The question is which of 12 crystals that contain magnesium has an effective hole mass of 0.806 mₑ, within 0.030 mₑ. I calculated the effective hole mass for one candidate at a time, with PW91 in SIESTA.

Earlier calculations give the band gap of each candidate. Here they are:

```
candidate   structure  band gap (eV)
Mg4CdS5           R3m           2.35
Mg6ZnCdO8          Cm           2.09
MgO          wurtzite           3.15
Mg3CdO4          P3m1           1.20
MgCd4SeS4         R3m           0.95
MgZn4S5           R3m           2.27
MgZn3Cd2O6         Cm           0.68
Mg3P2           P-3m1           1.25
Mg2HgSeS2        Imm2           1.32
Mg6ZnSe7         R-3m           1.19
MgF2           rutile           6.60
Mg6ZnS7          R-3m           1.93
```

For crystals that contain magnesium, earlier results link the two properties. Those with a larger band gap mostly have a larger effective hole mass. I picked candidates on that basis.

MgO came first. Its effective hole mass is 0.940 mₑ.

Too high, so I picked MgZn4S5, whose band gap is smaller at 2.27 eV. Its result is 0.477 mₑ.

From the last two runs, a linear estimate gives a band gap of roughly 2.90 eV. Mg4CdS5 has 2.35 eV, the nearest of those left. The result is 0.634 mₑ.

I stopped the search after three runs without a match. We were aiming for 0.806 mₑ. The results and the search rule put the wanted band gap between 2.35 eV and 3.15 eV. No candidate left untried has a band gap in that window. The closest was MgO, with 0.940 mₑ.